Screening crystals of space group Pm-3m for a set value of Debye temperature

This search runs through 11 crystals of space group Pm-3m to find a Debye temperature of 548 K, allowing 20 K. Calculations with PBE in Quantum ESPRESSO 7.5 are done for one crystal at a time. The volume per atom of each candidate is known from earlier calculations and is listed below.

| candidate | volume per atom (Å³) |
|---|---|
| NbO | 12.646 |
| La3InSi | 37.028 |
| As | 20.423 |
| CaMg3O4 | 10.985 |
| Sc3AlN4 | 10.872 |
| Zr3NbN4 | 11.775 |
| Sc3PbC | 18.927 |
| Sc3GaN4 | 11.165 |
| Y4PN3 | 16.936 |
| Ca3GeAs | 33.249 |
| Hf3NbC4 | 12.211 |

For crystals of space group Pm-3m, earlier results indicate that the Debye temperature is mostly lower where the volume per atom is larger. This serves as a guide. The calculation for Ca3GeAs, the first candidate, yields 274 K. Since the value is too low, the search moves to a smaller volume per atom. As, with 20.423 Å³, gives 306 K. The result falls short of the target. The next candidate should have a smaller volume per atom, and Sc3AlN4, at 10.872 Å³, is chosen. It yields 916 K. A linear estimate places the target at a volume per atom of about 16.634 Å³. Among those not yet calculated, Y4PN3 comes closest with 16.936 Å³. It yields 547 K. The result matches the target of 548 K within the tolerance. This crystal is the one looked for.